The question here is which of 11 arsenic-doped crystals has a substitution energy of 1.17 eV, within 0.20 eV. The substitution energy is calculated with PBEsol in VASP, one candidate at a time.

For each candidate the change in volume per atom is already known from earlier calculations. These values are collected below.

| candidate | crystal structure | defect | change in volume (%) |
|---|---|---|---|
| Pb3Se2S | I4/mmm | As-doped, cell of 30 atoms | -0.91 |
| Si | diamond | As-doped, cell of 54 atoms | -0.01 |
| Zr2CuSb3 | P-4m2 | As-doped, cell of 24 atoms | -1.42 |
| Zr2Si | I4/mcm | As-doped, cell of 24 atoms | 0.16 |
| ZrRuP | P-62m | As-doped, cell of 27 atoms | 0.88 |
| Pd2Si | antifluorite | As-doped, cell of 24 atoms | 1.24 |
| Si7Sn | I-42m | As-doped, cell of 32 atoms | -1.62 |
| HfIrRu2O8 | Immm | As-doped, cell of 24 atoms | 5.82 |
| BaTiO3 | Amm2 | As-doped, cell of 40 atoms | 5.07 |
| Hf3Rh3Si2Ge | P-6 | As-doped, cell of 27 atoms | 0.62 |
| CoGe | P2_13 | As-doped, cell of 32 atoms | 0.18 |

In earlier results for arsenic-doped crystals, the change in volume per atom and the substitution energy mostly rise together, those with a larger change in volume per atom having a higher substitution energy. We follow this trend in choosing. Starting with As-doped Zr2CuSb3, we obtain -0.17 eV. Since the result is too low, we move to As-doped Si, whose change in volume per atom of -0.01 % is larger. Its result is 0.35 eV. The value lies below the target, so the next candidate should have a larger change in volume per atom. We choose As-doped Hf3Rh3Si2Ge (0.62 %) and obtain 0.58 eV. This is too low, so we turn to a crystal with a larger change in volume per atom: As-doped Pd2Si, with 1.24 %. It gives 1.13 eV. This crystal is the one we were looking for, found after four runs.